The density of states near the Fermi level of ZrNbP (Pnma) as a function of thickness of a film with (001) faces

To pin down the thickness of a film with (001) faces at which ZrNbP (Pnma) had a density of states near the Fermi level of 0.587 states/eV per atom, within 0.010 states/eV per atom, a series of PBEsol runs was made in Quantum ESPRESSO 7.5. Only a fixed set of settings was available for the simulations: 4.1, 8.2, 12.4 and 16.5 Å.

The first run, at 4.1 Å, gave 0.807 states/eV per atom. An extreme setting opened the search and produced a value above the target. The next step therefore went the only way left, to 12.4 Å, where the result was 0.540 states/eV per atom.

Since 4.1 Å and 12.4 Å bracketed the target, 8.2 Å was tried next and gave 0.582 states/eV per atom. This matched 0.587 states/eV per atom closely enough, and the search was complete.